# Strain along [0001] under uniaxial stress as a handle on the maximum zone-centre phonon frequency without LO shift of CoPd (WC type)

At which strain along [0001] under uniaxial stress does the maximum zone-centre phonon frequency without LO shift of CoPd (WC type) come to 211.3 cm⁻¹, within 1.0 cm⁻¹? Calculations with MACE-MPA-0 in MACE answer this. Keep in mind that calculations are possible at -1.5, -0.75, 0, +0.75 and +1.5 % only.

Starting at 0 %, the result is 225.9 cm⁻¹. At this point the result is too high, but one run cannot show the direction. A second run at -0.75 % yields 233.2 cm⁻¹. Taking a straight line through the last two points, the target falls at about +1.50 %. Running at the nearest setting, +1.5 %, gives 211.7 cm⁻¹. Since this is within the tolerance, no further runs are needed. In total the search took three runs.